At what strain along [0001] under uniaxial stress does Si2Ge (P3m1) reach a maximum zone-centre phonon frequency without LO shift of 496.37 cm⁻¹, within 0.60 cm⁻¹? To find out, I run calculations with PBEsol in GPAW 26.7.0. The setup allows runs at -3, -2, -1 and 0 %, with no settings in between or beyond these.

I start at 0 %, which gives 484.33 cm⁻¹.

The starting point was the extreme setting, and the value it produced was too low. Because no setting lies further out, the remaining candidates are all on one side. Running -2 % gives 490.20 cm⁻¹.

The direction was right, the step too short. At -3 % the value is 496.24 cm⁻¹.

This meets the target of 496.37 cm⁻¹ within the tolerance, which ends the search.